## Selection by bulk modulus from crystals of space group F-43m

Among 12 crystals of space group F-43m, which one has a bulk modulus of 270 GPa to within 6 GPa? I find out by calculating candidates one by one with HSE06, in the unnamed plane-wave code. The formation energy of each candidate is known from earlier calculations and is listed below.

```
candidate   formation energy (eV/atom)
NbRuMo2                          −0.07
TiMnIrGe                         −0.41
MnCoIrGe                         −0.47
NbWMo2                           −0.07
ZrHfAl4                          −0.55
ZrMnIrGe                         −0.27
HfMnIrGe                         −0.28
Fe2PtSi                          −0.41
FeCoRuGe                         −0.41
BaSrZrPdO6                       −2.42
MnCoRhGe                         −0.57
HfTiAl4                          −0.43
```

Among crystals of space group F-43m, a higher formation energy has mostly gone with a higher bulk modulus in earlier results. I let this guide which candidate to try.

MnCoIrGe comes first and gives 182 GPa. The value falls short of the target. Next comes NbRuMo2, with a higher formation energy of −0.07 eV/atom, and it gives 275 GPa. The search is complete after two runs, since this is the crystal sought.